Finding a suitable density among crystals that contain oxygen

We ask which of 11 crystals that contain oxygen has a density of 7.18 g/cm³, within 0.20 g/cm³. The density is calculated with PET-OMat-S in UPET, one candidate at a time.

The known mean atomic mass of each candidate is shown below.

| candidate | mean atomic mass (u) |
|---|---|
| TaCo2O4 (Imma) | 51.83 |
| Ti3InO6 (R3) | 35.44 |
| Si2GePbO8 (P3m1) | 38.67 |
| IrMoO6 (P4/mmm) | 48.02 |
| Sr2HfTiO6 (I4/m) | 49.76 |
| ZrTiO4 (P6_3mc) | 33.85 |
| SrTiO3 (R3m) | 36.70 |
| SiO2 (Imma) | 20.03 |
| CdHgO2 (P3m1) | 86.25 |
| Y2MnFeO6 (P-6m2) | 38.46 |
| ZrHf2VO8 (Cmmm) | 52.26 |

Earlier results give a useful pointer here: among crystals that contain oxygen, those with a higher mean atomic mass tend, in most cases, to have a higher density as well.

For ZrTiO4, the first candidate, the calculated density is 2.02 g/cm³.

This is too low, so a crystal with a higher mean atomic mass is chosen next: CdHgO2, with a mean atomic mass of 86.25 u. It gives 8.01 g/cm³.

Being above the target, this result leads us to ZrHf2VO8, which has a lower mean atomic mass of 52.26 u. The calculation returns 7.11 g/cm³.

That crystal meets the target within the tolerance, so the search concludes here, having taken three runs.